Goal for Ga3AlN4 (Pm): find the biaxial strain in the (001) plane that gives a mean nearest-neighbour distance of 1.901 Å, to within 0.001 Å. Runs are done in Quantum ESPRESSO at the PBEsol level. We can set up runs at -2.25, -1.5, -0.75 and 0 % and at no other setting.

First run at 0 %: 1.919 Å. So far the value is too high. Known from physics: stretching a crystal usually moves its atoms apart. Next run uses −1.5 % and gives 1.907 Å. A straight line through the last two runs reaches the target at about −2.25 %. The nearest available setting is −2.25 %, which gives 1.901 Å. Close enough to 1.901 Å. Stopped after three runs.

All runs described above are listed below in the order they were made.

| strain (%) | mean nearest-neighbour distance (Å) |
|---|---|
| 0 | 1.919 |
| −1.5 | 1.907 |
| −2.25 | 1.901 |